**Selecting among crystals that contain gallium by effective electron mass**

The aim was to identify which of 11 crystals that contain gallium had an effective electron mass of 0.109 mₑ within 0.010 mₑ. Candidates were calculated one after the other with r2SCAN in the unnamed code.

Prior calculations supplied the minimum direct gap for the candidates, which is tabulated as follows.

```
candidate	minimum direct gap (eV)
Na2GaInS4 (I-4)	2.837
YMgGaSnN4 (Pm)	1.295
Al2GaInSb4 (Pmm2)	0.917
GaAl3N4 (Pm)	4.146
Sc3GaN4 (P-43m)	2.422
MgGaInS4 (R3m)	1.342
YGaO3 (R32)	4.041
AlGa4Sb5 (I-4m2)	0.632
Ga2In3As2P3 (Imm2)	0.791
YGa3N4 (Cm)	2.069
ScAlGa2O6 (R3)	4.882
```

Previous results on crystals that contain gallium showed the minimum direct gap and the effective electron mass mostly rising together, those with a larger minimum direct gap having a larger effective electron mass. This guided the search.

The first candidate was AlGa4Sb5, with a calculated effective electron mass of 0.040 mₑ. This result was too low, so a crystal with a larger minimum direct gap was taken next: MgGaInS4, with 1.342 eV, gave 0.220 mₑ. A linear estimate based on the last two results gave a minimum direct gap of about 0.904 eV. The candidate Al2GaInSb4, with 0.917 eV, was closest and resulted in 0.138 mₑ. A linear estimate from the last two results indicated a minimum direct gap of about 0.767 eV. The nearest remaining candidate, Ga2In3As2P3 (0.791 eV), yielded 0.063 mₑ. The search terminated after four runs without identifying the wanted crystal. Its minimum direct gap was constrained by the results and the guiding rule to lie between 0.791 eV and 0.917 eV, yet the untried candidates all lay outside this range. The result closest to it was 0.138 mₑ, obtained for Al2GaInSb4.